Target: a density of 3.47 g/cm³ for LiGaS2 (P-3m1), within 0.02 g/cm³. Calculations with PBE in GPAW search over biaxial strain in the (0001) plane. Available settings for runs: -3, -1.5, 0, +1.5 and +3 %, and none in between.

At +3 %, the result is 3.31 g/cm³. It is known that stretching a crystal usually lowers its density. With the current value too low, the next setting is +1.5 %, giving 3.39 g/cm³. The last two runs, joined by a straight line, point to about 0.0 %. 0 % is the closest available and gives 3.47 g/cm³. That meets the target of 3.47 g/cm³ within tolerance. The search stops here, after three runs.

Run log, in the order the calculations were made:

```json
[
  {"strain (%)": 3, "density (g/cm³)": 3.31},
  {"strain (%)": 1.5, "density (g/cm³)": 3.39},
  {"strain (%)": 0, "density (g/cm³)": 3.47}
]
```